The question was at which biaxial strain in its plane the electron affinity of PtSe2 (single layer) comes to 4.277 eV, within 0.010 eV. We answered it with PBE+SOC calculations in VASP. The calculations are limited to -1.5, 0, +1.5 and +3 %.

We started at 0 % and obtained 4.351 eV. The result exceeded the target. A second run at +1.5 % was needed to see which way to move, and it gave 4.415 eV. The last two runs define a straight line that meets the target at roughly -1.7 %. The nearest setting we could use was -1.5 %, and it gave 4.280 eV. This run, at -1.5 %, gave 4.280 eV and met the target. In total, the search took three runs.